On the minimum direct gap of crystals that contain lanthanum and the search for a target value

We search 14 crystals that contain lanthanum for a minimum direct gap of 2.83 eV, allowing a tolerance of 0.10 eV. Each candidate is treated individually with FLEUR MaX-R8.1 at the LDA (VWN) level. The geometries used here were obtained from an earlier relaxation with r2SCAN.

The candidates and their known mean atomic mass are listed as follows.

| candidate | structure | mean atomic mass (u) |
|---|---|---|
| LaN | P6_3/mmc | 76 |
| La2ScBiO6 | Fm-3m | 63 |
| LaYMgO4 | I4mm | 45 |
| CsLaS2 | R-3m | 84 |
| Na2LaYO4 | C2/m | 42 |
| La3NbO7 | Cmcm | 57 |
| La2MgGeO6 | R-3 | 47 |
| La2BeSb2Te | P-6m2 | 110 |
| La2TiZnO6 | R-3 | 49 |
| LaScAl2O6 | Imm2 | 33 |
| La2MgSiO6 | R-3 | 43 |
| La3YO6 | Pm | 60 |
| LaLuMgO4 | I4mm | 57 |
| LaI3 | P6_3/m | 130 |

As earlier results for crystals that contain lanthanum show, candidates whose mean atomic mass is higher usually have a minimum direct gap that is smaller. The search is steered by this trend.

For the first candidate, LaI3, the calculation yields 2.09 eV. The result being too low, the search proceeds to CsLaS2, whose mean atomic mass of 84 u is lower. It returns 2.49 eV. From a straight line through the last two results, a mean atomic mass of about 45 u is expected to meet the target. The remaining candidate nearest to this is LaYMgO4, at 45 u, giving 2.76 eV. With this result, the desired crystal has been found after three runs in total.